## Matching a wanted minimum direct gap within a set of crystals that contain ruthenium

Target: a minimum direct gap of 0.7 eV, with a tolerance of 0.1 eV. Candidates: 12 crystals that contain ruthenium. Each is calculated in turn with WC in FLEUR. Before these calculations, the structures were relaxed with PBEsol.

Here are the candidates with their known mean atomic masses:

```
candidate        mean atomic mass (u)
RuP2 (Pnnm)                      54.3
Ca2RuH6 (Fm-3m)                  20.8
Ru2SiGe (P2_1)                   75.7
RuSi (P2_13)                     64.6
Ru4Si3Ge (R3)                    70.1
TaRuCN (R3m)                     77.0
RuSe2 (Pnnm)                     86.3
Sr2RuH6 (Fm-3m)                  31.4
Mg2RuH6 (Fm-3m)                  17.3
RuS2 (Pa-3)                      55.1
Ba2RuH6 (Fm-3m)                  42.4
TiRuBi2O6 (R-3)                  66.3
```

The choice is guided by earlier results for crystals that contain ruthenium, where a higher mean atomic mass mostly went along with a smaller minimum direct gap.

For Sr2RuH6, the first crystal calculated, the minimum direct gap is 2.2 eV.

The value is above the target. A higher mean atomic mass is therefore sought, and RuSi (64.6 u) is calculated next, giving 0.3 eV.

Following a straight line through the last two points, we look for a mean atomic mass near 57.6 u. That leads to RuS2 (55.1 u), with a result of 0.8 eV.

The value is within the tolerance, so the search ends with this crystal after three runs.